TiCoSb (half-Heusler): finding the pressure that gives the wanted minimum optical phonon frequency

At what pressure does the minimum optical phonon frequency of TiCoSb (half-Heusler) reach 237.5 cm⁻¹, within 1.0 cm⁻¹? We answer this with rev-vdW-DF2 calculations in CP2K. Keep the available settings in mind. They are 0, 2, 4 and 6 GPa, and nothing in between.

At 0 GPa, the first run gives 229.9 cm⁻¹. The first run sat at one end of the settings, and the value was too low. There is nowhere to go but the other way. So the next run uses 4 GPa, which gives 240.5 cm⁻¹. From the last two runs, a linear estimate puts the target at about 2.9 GPa. We take 2 GPa, the closest available. It gives 235.3 cm⁻¹. Here the search ends without a match. Between the neighbouring settings 2 GPa and 4 GPa, the results bracket 237.5 cm⁻¹. Neither is close enough. The closer one is 2 GPa, at 235.3 cm⁻¹. A straight-line estimate puts the target at roughly 2.8 GPa.